## Adjusting the pressure to set the elastic constant C12 of YB2 (P6/mmm)

We seek the pressure at which YB2 (P6/mmm) has an elastic constant C12 of 72.90 GPa, to within 2.00 GPa, and determine it with PET-OMAD-S calculations in UPET. Only a discrete set of settings can be examined here, namely 0, 4, 8 and 12 GPa.

A first calculation at 12 GPa yields 84.10 GPa. A value that is too high at the very edge of the range leaves only one side to search. Of the settings on that side, 4 GPa comes next. It gives 68.99 GPa. With the target between the values at 4 GPa and 12 GPa, the next step is 8 GPa, lying between these two. It yields 79.55 GPa. The search ends without a setting that meets the tolerance. The neighbouring settings 4 GPa and 8 GPa give results on either side of 72.90 GPa, and of these 4 GPa comes closest, with 68.99 GPa. Interpolating linearly between them places the target at about 5.5 GPa.